Which of 11 crystals with the zinc-blende structure has an elastic constant C12 of 100.98 GPa, within 5.00 GPa? The elastic constant C12 is calculated with PBEsol in Quantum ESPRESSO, one candidate at a time. The table below lists the volume per atom of each candidate, taken from earlier calculations.

| candidate | volume per atom (Å³) |
|---|---|
| InN | 15.419 |
| HgSe | 28.737 |
| ZrC | 16.043 |
| AlAs | 22.832 |
| AlN | 10.477 |
| FeN | 9.086 |
| AlP | 20.430 |
| GeC | 11.884 |
| AgTe | 29.860 |
| AuI | 32.287 |
| AlSb | 29.154 |

In earlier results for crystals with the zinc-blende structure, crystals with a larger volume per atom mostly show a lower elastic constant C12, and the candidates are chosen accordingly.

1. First, ZrC is calculated, giving 139.23 GPa.
2. Too high. Next comes AlAs, whose volume per atom is larger at 22.832 Å³, and it gives 54.47 GPa.
3. Using a straight line through the last two results, the target volume per atom is about 19.107 Å³. Among the remaining candidates AlP is closest, at 20.430 Å³, and yields 66.07 GPa.

The search ends without a match. Based on the results so far and the rule guiding the search, the wanted crystal should have a volume per atom between 16.043 Å³ and 20.430 Å³, but none of the untried candidates falls in that range. The closest result was that of AlP, at 66.07 GPa.